The task is to find, among 11 crystals of space group P4/mmm, a crystal whose shear modulus is 184.7 GPa to within 6.0 GPa. Each candidate is calculated separately using CP2K 2026.2 with rev-vdW-DF2.

Here are the known values of the volume per atom for the candidates, taken from earlier calculations.

```
candidate  volume per atom (Å³)
Cd2TeSe                   26.13
Sn2TeSe                   31.12
Sn2TeS                    30.02
Cd2TeS                    24.90
Pb2TeS                    32.25
LaSnPb2                   30.60
HfNbC2                    11.80
HfTaGe2                   19.04
Ge2TeS                    24.40
Na2HF                     12.86
HfNbCN                    11.50
```

I used a trend from earlier results for crystals of space group P4/mmm. Those with a larger volume per atom mostly have a lower shear modulus.

The first candidate is LaSnPb2, with a shear modulus of 19.6 GPa. The value is below the target. I therefore chose HfNbCN, with its smaller volume per atom of 11.50 Å³, and got 185.4 GPa. I therefore ended the search here, since this is the crystal I set out to find.